Exercise: a search through crystals of two elements for a chosen density

Using r2SCAN in VASP 6.6.1, we look for a crystal with a density of 3.10 g/cm³, within 0.20 g/cm³, among 10 crystals of two elements. The candidates are calculated one by one. For every candidate, the mean atomic mass is known in advance. Here are the values:

| candidate | structure | mean atomic mass (u) |
|---|---|---|
| IrSn4 | Ccce | 133 |
| Nb2O5 | Pbam | 38 |
| In2O3 | Ia-3 | 56 |
| Si3Sn | P2_1/m | 51 |
| Zn3P2 | P4_2/nmc | 52 |
| Si3Ge | P2_1/m | 39 |
| Cu3S2 | P4mm | 51 |
| AgPt | WC type | 151 |
| CrMo | Cmmm | 74 |
| SnO2 | I-42d | 50 |

Among crystals of two elements, earlier results show the density mostly rising with the mean atomic mass: a higher mean atomic mass usually means a higher density. This guides the search.

Starting with Zn3P2, we get a density of 4.69 g/cm³.

The result is above the target. We therefore pick a crystal with a lower mean atomic mass, Si3Ge (39 u), and get 3.15 g/cm³.

The result is within the tolerance, and this crystal is the one the search was after.